Among 12 films with (001) faces we look for a crystal whose ionisation energy is 5.747 eV to within 0.100 eV. Each candidate is calculated separately with PBE, using the unnamed plane-wave code. Earlier calculations give the following values of mean nearest-neighbour distance for the candidates.

| candidate | crystal structure | film | mean nearest-neighbour distance (Å) |
|---|---|---|---|
| Zr3HfO8(001) | Immm | 6.9 Å | 2.01 |
| MgTe(001) | rock salt | 14.9 Å | 2.92 |
| Al2O3(001) | C2/m | 11.0 Å | 1.78 |
| HfGeO4(001) | I4_1/a | 8.0 Å | 1.85 |
| SiGeO4(001) | P2_1 | 14.3 Å | 1.65 |
| FeSiO3(001) | C2/c | 9.9 Å | 1.70 |
| KSbSe2(001) | P2/c | 12.5 Å | 2.76 |
| RuS2(001) | Pnnm | 9.0 Å | 2.23 |
| SnF2(001) | P4_12_12 | 15.0 Å | 2.13 |
| HfO2(001) | rutile | 4.9 Å | 2.01 |
| YScN2(001) | – | 9 Å, Y at the surface | 2.25 |
| GeO2(001) | rutile | 10.2 Å | 1.86 |

For films with (001) faces, earlier results suggest that a larger mean nearest-neighbour distance usually comes with a lower ionisation energy, so the choice follows that trend.

We start with KSbSe2(001), which gives 4.828 eV.

This is too low, so a crystal with a smaller mean nearest-neighbour distance is taken next: YScN2(001), with 2.25 Å. It gives 2.217 eV.

The result for YScN2(001) moved away from the target, contrary to the rule of thumb. The mean nearest-neighbour distance is therefore not all that determines the result. The search continues. A candidate with a smaller mean nearest-neighbour distance should bring the value up. The next one is SiGeO4(001), whose mean nearest-neighbour distance is 1.65 Å, and it gives 8.078 eV.

Joining the last two results by a straight line gives a mean nearest-neighbour distance of about 1.89 Å for the target. Among those left, GeO2(001) is closest, at 1.86 Å, and it gives 6.967 eV.

From a linear estimate, the target corresponds to a mean nearest-neighbour distance of roughly 2.09 Å. We therefore calculate SnF2(001), whose mean nearest-neighbour distance of 2.13 Å is nearest to this, and obtain 5.799 eV.

Its result lies within the tolerance, so this is the crystal that was looked for.